### Ti2Pt3Ir3B2 (P4mm): the pressure required for a specified density

The aim was to find the pressure at which the density of Ti2Pt3Ir3B2 (P4mm) reached 14.80 g/cm³ within 0.04 g/cm³. This was determined from PBE calculations in the unnamed code. The grid of settings comprised 0, 3, 6 and 12 GPa only.

The initial setting was 0 GPa, giving 14.47 g/cm³. The result was too low. It is known that pressure raises the density. The search therefore moved to 3 GPa, and this run gave 14.71 g/cm³. The change was in the right direction but insufficient. Continuing to 6 GPa gave 14.93 g/cm³. Between 3 GPa and 6 GPa, two adjacent settings, the results enclosed the target of 14.80 g/cm³, but neither came within the tolerance. The closer of the two was 3 GPa, which gave 14.71 g/cm³. By linear interpolation, the target would be reached at about 4.2 GPa.